Which of 10 crystals that contain arsenic has an effective hole mass of 0.296 mₑ, within 0.040 mₑ? The effective hole mass is calculated with PBEsol in Quantum ESPRESSO, one candidate at a time.

From previous calculations, the minimum direct gaps of the candidates are:

| candidate | structure | minimum direct gap (eV) |
|---|---|---|
| ScAlAsN | P3m1 | 1.6 |
| AlGa2AsP2 | I-4m2 | 1.4 |
| Al2Ga2AsP3 | Pm | 1.3 |
| Al2Ga2InAs5 | I-4m2 | 0.6 |
| CaMgAsBr | Pmm2 | 1.2 |
| AlGa2InAs2P2 | Pm | 0.9 |
| GaAl3As4 | I-42m | 1.4 |
| Ga3In3AsP5 | P3m1 | 0.6 |
| Al4AsP3 | P-43m | 1.2 |
| Ag3AsO3 | R3c | 2.1 |

Earlier results for crystals that contain arsenic show that those with a larger minimum direct gap mostly have a larger effective hole mass. This guides the choice of the next candidate.

First calculated: AlGa2AsP2, giving 0.210 mₑ. That is below the target, so the next candidate has a larger minimum direct gap: ScAlAsN, at 1.6 eV. It gives 0.297 mₑ. So this crystal meets the target 0.296 mₑ, and no further candidates need to be checked.